Band gap across crystals that contain germanium: locating a target value

The search covers 9 crystals that contain germanium, looking for a band gap of 1.2 eV with a tolerance of 0.1 eV. Each candidate is calculated separately with LDA in GPAW 26.7.0 with local orbitals. Geometries come from a separate, earlier relaxation with rVV10. Each candidate comes with a known mean atomic mass, listed here.

```
candidate    structure  mean atomic mass (u)
ScGe2SbS5         P3m1                  52.5
GeBi2Sb2Te7      P-3m1                 135.6
Ga2GeBi2Te7      P-3m1                 126.9
GeS               Pnma                  52.3
Ga2Ge2Te5        P-3m1                 102.5
Ge4Se3S             Pm                  69.9
ScGe2SbTe5        P3m1                 105.6
In2GeBi2Te7      P-3m1                 134.5
Ge4NClF4            Cm                  41.6
```

Earlier results for crystals that contain germanium show that those with a higher mean atomic mass mostly have a smaller band gap, and this guides the choice of candidates.

First, In2GeBi2Te7 is calculated, giving a band gap of 0.0 eV. With the result below the target, the search moves to a lower mean atomic mass and takes Ge4Se3S (69.9 u), which gives 0.9 eV. Following a straight line through the two latest results, the target lies at a mean atomic mass near 48.4 u, so GeS (52.3 u), the nearest remaining candidate, is tried and gives 1.2 eV. With this result the crystal sought is found, and no further candidates are examined.